Task: find which of 11 niobium-doped crystals that contain oxygen has a change in volume per atom of 7.5 %, within 0.1 %. The change in volume per atom is calculated for one candidate at a time, with PET-OMat-S in UPET 0.3.1. Earlier runs already give the distance to the site's neighbours for all candidates. See the table.

| candidate | crystal structure | defect | mean distance to neighbours (Å) |
|---|---|---|---|
| SiO2 | P3_221 | Nb-doped, cell of 27 atoms | 1.918 |
| ZnCdW2O8 | P2 | Nb-doped, cell of 24 atoms | 2.043 |
| Mg2TiSiO6 | R3 | Nb-doped, cell of 40 atoms | 2.033 |
| ZrTi3O8 | C222 | Nb-doped, cell of 36 atoms | 2.017 |
| ZrRuO4 | Cmmm | Nb-doped, cell of 24 atoms | 2.023 |
| Zr4HfO10 | I4/m | Nb-doped, cell of 60 atoms | 2.164 |
| Ba3ZrHf2O9 | P4/mmm | Nb-doped, cell of 30 atoms | 2.067 |
| MgTiTa2O8 | P2 | Nb-doped, cell of 24 atoms | 2.025 |
| TiO | NiAs type | Nb-doped, cell of 36 atoms | 2.234 |
| Bi2SeO2 | I4/mmm | Nb-doped, cell of 25 atoms | 2.063 |
| HfV2MoO8 | Cmmm | Nb-doped, cell of 24 atoms | 2.013 |

Guide for the choice: among niobium-doped crystals that contain oxygen, a larger distance to the site's neighbours has mostly come with a smaller change in volume per atom in earlier results.

We start with Nb-doped Bi2SeO2. Result: -2.0 %. Too low. Next is a crystal with a smaller distance to the site's neighbours: Nb-doped SiO2, at 1.918 Å. It gives 7.5 %. This is the crystal in question, and the search is done.